Calculations with SOGGA in VASP are used to find the pressure that gives FeC5O5 (C2/c) a minimum direct gap of 3.665 eV, with a tolerance of 0.010 eV. The crystal structures had been relaxed with r2SCAN+D3(BJ) before these calculations. Runs are available at 0, 2, 4 and 6 GPa and at no intermediate or further settings.

A first run at 2 GPa results in 3.554 eV. The value is below the target, and the direction of change is not yet known, so a second run is done at 0 GPa, giving 3.660 eV. This meets the target within the tolerance. The search stops here, with two runs made in total.